**Finding a target change in volume per atom in gallium-doped crystals**

Which of 9 gallium-doped crystals has a change in volume per atom of −0.48 %, within 0.08 %? We calculate the change in volume per atom one candidate at a time with HISS in the unnamed plane-wave code.

We already have the distance to the site's neighbours of every candidate from earlier calculations. The table shows them.

```json
[
  {"candidate": "Mo3Sn", "crystal structure": "Pm-3n", "defect": "Ga-doped, cell of 32 atoms", "mean distance to neighbours (Å)": 2.758},
  {"candidate": "ZnAl2O4", "crystal structure": "spinel", "defect": "Ga-doped, cell of 56 atoms", "mean distance to neighbours (Å)": 1.964},
  {"candidate": "Si6GeC", "crystal structure": "R3m", "defect": "Ga-doped, cell of 32 atoms", "mean distance to neighbours (Å)": 2.291},
  {"candidate": "Mg2SiO4", "crystal structure": "P-3m1", "defect": "Ga-doped, cell of 42 atoms", "mean distance to neighbours (Å)": 1.827},
  {"candidate": "W2B", "crystal structure": "I4/mcm", "defect": "Ga-doped, cell of 24 atoms", "mean distance to neighbours (Å)": 2.465},
  {"candidate": "La4InTe3", "crystal structure": "I4/mmm", "defect": "Ga-doped, cell of 32 atoms", "mean distance to neighbours (Å)": 3.147},
  {"candidate": "Zr5Si3", "crystal structure": "P6_3/mcm", "defect": "Ga-doped, cell of 32 atoms", "mean distance to neighbours (Å)": 2.940},
  {"candidate": "InPt7", "crystal structure": "Fm-3m", "defect": "Ga-doped, cell of 64 atoms", "mean distance to neighbours (Å)": 2.754},
  {"candidate": "Ti10Si3Ge3", "crystal structure": "P-62m", "defect": "Ga-doped, cell of 32 atoms", "mean distance to neighbours (Å)": 2.742}
]
```

Earlier results show a trend for gallium-doped crystals. A larger distance to the site's neighbours usually comes with a smaller change in volume per atom. We choose candidates with this in mind.

For Ga-doped Mo3Sn, the first candidate, the change in volume per atom is −1.08 %.

The value is below the target. We move to a smaller distance to the site's neighbours and try Ga-doped W2B (2.465 Å), which gives 2.99 %.

From the last two results, a straight line gives about 2.715 Å for the distance to the site's neighbours. We take Ga-doped Ti10Si3Ge3 (2.742 Å) and get 0.56 %.

This is too high, so we pick a crystal with a larger distance to the site's neighbours: Ga-doped InPt7, at 2.754 Å. It gives −0.46 %.

This crystal is the one we were looking for.